The target is a volume per atom of 18.007 Å³ ± 0.008 Å³ for MnAu2Sn (Heusler). The required strain along [111] under uniaxial stress is found from MS2 runs in GPAW. The accessible settings are restricted to -1.5, -0.75, 0, +0.75 and +1.5 %.

We begin at −0.75 % and obtain 17.992 Å³. The value is too low. Since stretching a crystal usually gives it more volume, the next setting is 0 %, which gives 18.031 Å³. Settings −0.75 % and 0 % are neighbours whose results enclose the target of 18.007 Å³. Neither is within tolerance, so no setting qualifies. The closest result, 17.992 Å³, comes from −0.75 %. A linear estimate places the target at about −0.46 %.